### Crystals that contain oxygen: search by density

We search 12 crystals that contain oxygen for a density of 4.753 g/cm³ within 0.200 g/cm³, running PBE+D3(BJ) in Quantum ESPRESSO 7.5 for one candidate after another. The mean atomic mass is available for each candidate beforehand:

| candidate | mean atomic mass (u) |
|---|---|
| La2O3 (P6/mmm) | 65.16 |
| SbBrO (P4/nmm) | 72.55 |
| Sb3As5O12 (P1) | 46.59 |
| Sr2CdCu2Bi2O8 (I4/mmm) | 64.05 |
| ZnSnO2 (P4mm) | 54.02 |
| AlInO3 (R3m) | 37.96 |
| ZnI2O6 (P3) | 46.13 |
| MgZnO2 (R-3m) | 30.42 |
| Au2Hg6SO3 (Pmm2) | 139.79 |
| Sb2O3 (P2_1/c) | 58.30 |
| CuBiO2 (P4mm) | 76.13 |
| Li2Ag4O3 (P-3m1) | 54.82 |

Previous results for crystals that contain oxygen show mean atomic mass and density rising together in most cases, with a higher mean atomic mass usually paired with a higher density. This guides the selection.

1. For Sb2O3, the first candidate, the calculated density is 5.603 g/cm³.
2. That is too high, so a crystal with a lower mean atomic mass comes next: Sb3As5O12, with a mean atomic mass of 46.59 u. It gives 4.696 g/cm³.

This crystal meets the target of 4.753 g/cm³ within tolerance, so the search stops.